# Finding the biaxial strain in the (001) plane at which La2Ti2O7 (Fd-3m) attains a chosen volume per atom

Using PET-OMAD-S in UPET, I searched for the biaxial strain in the (001) plane at which the calculated volume per atom of La2Ti2O7 (Fd-3m) equals 13.205 Å³ to within 0.020 Å³. Calculations can be carried out only at the following settings: 0, +1, +2 and +3 %.

My first run used +1 % and gave a value of 12.938 Å³. The value obtained so far was too low. Since stretching a crystal usually gives it more volume, I chose +2 % as the next setting, which gave 13.107 Å³. A linear estimate from the last two runs places the target near +2.6 %. I therefore ran at +3 %, the closest setting available, and obtained 13.204 Å³. This lies within the tolerance around the target of 13.205 Å³, so I ended the search after three runs.